At which pressure does the lattice parameter a of GaAlP2 (P3m1) reach 3.865 Å, within 0.002 Å? We answer this with PW91 calculations in GPAW 26.7.0. The settings available for the runs are 0, 0.5, 1, 1.5 and 2 GPa, and no others.

The search opens with a run at 0 GPa, which gives 3.896 Å. The current value is too high. From physics, pressure usually shortens the lattice parameters. That points us to 1 GPa, and the run gives 3.880 Å. Following a straight line through the two latest results, the target should lie near 1.94 GPa. The run at 2 GPa, the nearest setting, gives 3.865 Å. The result matches the target within the tolerance, so we stop here.